Searching crystals that contain lutetium for a given formation energy

Target: a formation energy of -0.499 eV/atom, give or take 0.100 eV/atom. Candidates: 13 crystals that contain lutetium. Method: PBE in VASP 6.6.1, one crystal per run.

Here is the volume per atom of each candidate, known from earlier calculations:

| candidate | structure | volume per atom (Å³) |
|---|---|---|
| LuNbN2F2 | P-4m2 | 12.1 |
| Lu4Ga6In6Fe | Im-3m | 20.9 |
| DyLuNi12P7 | P-6 | 12.3 |
| LuFeTe3 | cubic perovskite | 27.3 |
| Lu3Mn2C6 | P6_3/m | 12.2 |
| Lu2Ge2O7 | Fd-3m | 11.0 |
| Tb4LuCo2As | I4/mcm | 22.7 |
| LuGaAg2O4 | P1 | 14.1 |
| Lu5Ni2Bi | I4/mcm | 23.5 |
| LuGaO3 | R-3 | 11.8 |
| La2LuAlO6 | R-3 | 12.9 |
| ErLu | WC type | 31.1 |
| LuFeCoO4 | R3m | 12.2 |

Earlier results on crystals that contain lutetium link the two properties. Where the volume per atom is larger, the formation energy is mostly higher as well, and this guides which candidate to try.

The first run, for La2LuAlO6, gives -3.403 eV/atom.

The result is below the target, so we move to a larger volume per atom. ErLu has 31.1 Å³ and gives 0.028 eV/atom.

On a straight line through the last two points, the target needs a volume per atom of roughly 28.3 Å³. Nearest among those left: LuFeTe3, at 27.3 Å³. It gives 0.004 eV/atom.

Since that is too high, we pick a crystal with a smaller volume per atom, namely Lu5Ni2Bi at 23.5 Å³. It gives -0.478 eV/atom.

That fits, so the search stops with this crystal after four runs.